Screening crystals that contain platinum by density

Which of 11 crystals that contain platinum has a density of 10.980 g/cm³, within 0.300 g/cm³? We calculate the density with CHGNet 0.3.0 in the chgnet package, one candidate at a time. The mean atomic mass of every candidate is already known:

```
candidate	structure	mean atomic mass (u)
CrFePdPt	Pmm2	102.34
Ag3Pt	Cu3Au type	129.67
MnFePt6	P4/mmm	160.16
Pt2Rh	CdI2 type	164.36
PtIr	R-3m	193.65
CoPtO2	R-3m	71.50
AlPt	CsCl type	111.03
LaPtBi	half-Heusler	180.99
VPtSi	P6_3/mmc	91.37
CuPt	P3m1	129.31
Ti4Ni3PtSi4	Pm	56.25
```

Earlier results for crystals that contain platinum show a trend: the mean atomic masses and densities mostly rise together. This trend steers the choice of the next candidate.

For AlPt, the first candidate, the calculation gives 12.495 g/cm³. The value is too high. Next comes VPtSi, with a lower mean atomic mass of 91.37 u, and it gives 10.820 g/cm³. The result matches the target of 10.980 g/cm³ within the tolerance. This is the crystal the search looks for.